# Selecting crystals that contain platinum by maximum atomic spin moment

The task is to identify which of 13 crystals that contain platinum has a maximum atomic spin moment within 0.10 μB of 0.68 μB, calculating the maximum atomic spin moment with vdW-DF-cx in SIESTA for one candidate at a time. The candidates and their densities of states near the Fermi level, as obtained in earlier calculations, are as follows.

```
candidate              DOS within 0.2 eV of the Fermi level (states/eV per atom)
Fe6NiPt (P4/mmm)                                                             0.9
Fe2NiPt (Pmmm)                                                               0.6
FeNiPdPt (Pmmm)                                                              0.9
Co6NiPt (P4/mmm)                                                             1.1
Mn2NiPt (Pmmm)                                                               0.6
Co2NiPt (Pmmm)                                                               1.1
NiPt (P4/mmm)                                                                1.6
MnNiPdPt (Pmmm)                                                              0.9
CoNiPdPt (Pmmm)                                                              1.4
MnPtSb (half-Heusler)                                                        0.3
VPtSe4 (P2/m)                                                                0.5
CoPt3 (Cu3Au type)                                                           1.4
Ni3Pt (Cu3Au type)                                                           1.7
```

Earlier results for crystals that contain platinum show that those with a higher density of states near the Fermi level mostly have a smaller maximum atomic spin moment. This guides the choice of candidates. Candidate 1, Fe6NiPt, yields 2.76 μB. Since the value is above the target, the next candidate has a higher density of states near the Fermi level: Ni3Pt at 1.7 states/eV per atom, giving 0.67 μB. With this result the crystal in question is found, after two runs.